The question was at which share of Sn replaced by Ti the lattice parameter a of SnS2 (CdI2 type) reaches 3.5054 Å, within 0.0200 Å. It was answered by calculations with rev-vdW-DF2 in VASP. Runs can only be carried out at the following settings: 0, 33.3, 66.7 and 100 %.

A value of 3.6869 Å was obtained from the first run, at 0 %.

Since the first run already used an extreme setting and its value came out too high, the search could only continue in one direction. The next run was made at 66.7 %, which gave 3.5153 Å.

This lies within the tolerance, and the search was stopped after two runs.